# Search among films that contain selenium for a target ionisation energy

We have been working through 9 films that contain selenium to find one with an ionisation energy of 4.479 eV, within 0.060 eV, by calculating the ionisation energy of each candidate in turn with PBE in SIESTA. Before these calculations, the crystal structures had been relaxed with r2SCAN.

For each of the candidates, the band gap is available from previous calculations, as shown below.

| candidate | crystal structure | film | band gap (eV) |
|---|---|---|---|
| SnPbSe2(11-20) | R-3m | 13.0 Å | 0.8 |
| Zn5Te4Se(11-20) | R3m | 8.5 Å | 2.0 |
| RbBSe3(001) | P2_1/c | 11.9 Å | 1.6 |
| BaSe2(010) | C2/c | 9.6 Å | 0.9 |
| Cd2HgSeS2(010) | Cm | 4.1 Å | 2.0 |
| ZnCdSeS(11-20) | R3m | 6.0 Å | 2.1 |
| InCuSeS(010) | Cc | 8.0 Å | 0.9 |
| Zn5TeSe2S2(100) | Imm2 | 4.0 Å | 2.3 |
| Zn2SeS(11-20) | P3m1 | 3.9 Å | 3.5 |

Earlier results for films that contain selenium show that those with a larger band gap mostly also have a higher ionisation energy, and this was used to guide the choice of candidates.

The first candidate was Zn5Te4Se(11-20), whose ionisation energy came out as 5.316 eV. That was higher than wanted, so the search continued with BaSe2(010), which has a smaller band gap at 0.9 eV. Its result was 4.109 eV. With the value below the target, we moved to RbBSe3(001), whose band gap of 1.6 eV is larger, and found 4.472 eV. With this result the sought crystal had been found, and no further candidates were examined.